The share of Ir replaced by Ni at which the volume per atom of Ir (fcc) reaches 11.9 Å³, within 0.2 Å³, was sought by calculations at the PBE level with CP2K 2026.2. Runs are available at 0, 25, 50, 75 and 100 % only.

At 50 %, a value of 12.8 Å³ was obtained in the first run. With the value above the target and only one run available, a second point was required. At 100 %, 11.0 Å³ was obtained. A linear estimate from the two most recent runs gives about 75 %. Since 75 % is the nearest available setting, it was used. The result was 11.9 Å³. This lies within the tolerance, and the search is ended.